The question is at which biaxial strain in the (001) plane the band gap of Y3Si6N11 (P4bm) reaches 3.514 eV, within 0.006 eV. Calculations with r2SCAN in VASP 6.6.1 answer it. Calculations are available only at -1.5, 0, +1.5 and +3 %, so the answer must be chosen from these settings.

The search begins at 0 % with a value of 3.497 eV. This is too low, and one run does not show which way to go, so a second run follows at −1.5 %. It gives 3.513 eV. With this result inside the tolerance, the search stops.